**Finding a crystal with a given band gap among crystals that contain aluminium**

Using GPAW with HSE06@PBE, we calculate the band gap of 12 crystals that contain aluminium one at a time, until one reaches 5.95 eV within 0.20 eV. All crystal structures used here come from an earlier relaxation with r2SCAN. Below, every candidate appears with its known mean atomic mass.

| candidate | mean atomic mass (u) |
|---|---|
| ZrHfNbAlO8 (I-4) | 43.13 |
| Al2Ga4As3P3 (Pm) | 54.21 |
| Al5Ga3As8 (P1) | 58.97 |
| Al5AsP4 (I-4) | 33.37 |
| Al3Ga3Sb4As2 (Pmm2) | 77.25 |
| Al3InS6 (Cm) | 38.81 |
| Al3Ga2InSb6 (Pm) | 88.81 |
| Sr3AlAs3 (Cmce) | 73.52 |
| AlGa3B2N6 (Cm) | 28.48 |
| Al4GaP5 (Imm2) | 33.25 |
| Li2AlGaO4 (Pc) | 21.82 |
| SrAlSiH (P3m1) | 35.92 |

Among crystals that contain aluminium, a higher mean atomic mass has mostly gone with a smaller band gap in earlier results, and the search uses this as a guide. First up is Al3Ga3Sb4As2: 0.72 eV. The value lies below the target. Next is AlGa3B2N6, whose mean atomic mass of 28.48 u is lower, and it gives 4.12 eV. With the result too low, we turn to Li2AlGaO4, which has a lower mean atomic mass (21.82 u). Result: 5.99 eV. That matches the target of 5.95 eV, and the search among crystals stops here.